The question here is which biaxial strain in the (001) plane sets the bulk modulus of BN (zinc blende) to 429.46 GPa, within 4.00 GPa, and we answer it with PBEsol calculations in Quantum ESPRESSO. The available settings are -2, -1, 0, +1 and +2 %, and no others.

The search begins at 0 %, where the result is 385.72 GPa. The result falls short of the target, but one run alone does not indicate the direction. A second run at -1 % gives 408.07 GPa. A linear estimate from the last two runs places the target near -2.0 %. We run at -2 %, the closest setting available, and obtain 431.57 GPa. This is close enough to the target of 429.46 GPa, which ends the search after three runs.